The aim is to find, among 9 films that contain oxygen, a crystal whose electron affinity is 5.7 eV within 0.1 eV. We calculate one candidate after another, using PBE in Quantum ESPRESSO.

From earlier calculations, the band gap of each candidate is already known, and the table below lists these values.

```
candidate,crystal structure,film,band gap (eV)
VInO4(010),P2/c,11.5 Å,1.7
SiCO4(110),C222_1,13.5 Å,3.2
Cu2O(111),Pn-3m,10.0 Å,0.5
HfSnO4(010),Cmmm,10.3 Å,1.3
CaWO4(001),I4_1/a,8.6 Å,4.0
Zr2HfTiO8(010),Cmmm,10.3 Å,1.5
LiGeBO4(100),I-4,9.1 Å,3.3
NaBiO2(001),C2/c,9.6 Å,1.9
GeSnO4(100),Pmn2_1,9.3 Å,0.4
```

Among films that contain oxygen, a larger band gap has mostly gone together with a smaller electron affinity in earlier results. This helps us decide which candidate to try.

Starting with LiGeBO4(100), we get 3.8 eV. The result is below the target, so we pick a crystal with a smaller band gap. HfSnO4(010), at 1.3 eV, gives 5.6 eV. This crystal meets the target of 5.7 eV within the tolerance, which ends the search after two runs.